## Selecting crystals of space group I-4m2 by their effective electron mass

We sought the crystal among 8 crystals of space group I-4m2 whose effective electron mass is 0.089 mₑ, within 0.020 mₑ. The effective electron mass was calculated for one candidate at a time with PBEsol in GPAW 26.7.0. The table below lists the band gap of each candidate, taken from earlier calculations.

| candidate | band gap (eV) |
|---|---|
| ZrHf2SiO8 | 4.18 |
| ZrHfO4 | 4.02 |
| LuYV2O8 | 2.88 |
| KLiHgTe2 | 0.58 |
| Ca4SbBr2N | 1.35 |
| HfSi2SnO8 | 2.89 |
| BeCd2Te2S | 0.95 |
| LuYP2O8 | 5.97 |

For crystals of space group I-4m2, earlier results indicate that the effective electron mass is mostly larger where the band gap is larger. The choice of candidates follows this trend. We started with LuYP2O8, which gave 0.492 mₑ. To lower the result, the next candidate needed a smaller band gap. ZrHfO4, with 4.02 eV, gave 0.622 mₑ. With ZrHfO4, the result moved away from the target. This shows that the band gap is not the whole story. With the result above the target, we turned to BeCd2Te2S, whose band gap of 0.95 eV is smaller. It yielded 0.131 mₑ. Drawing a straight line through the last two results gives a band gap of about 0.69 eV for the target. We chose KLiHgTe2, at 0.58 eV, and obtained 0.093 mₑ. It is therefore the crystal that was looked for. The search required four runs.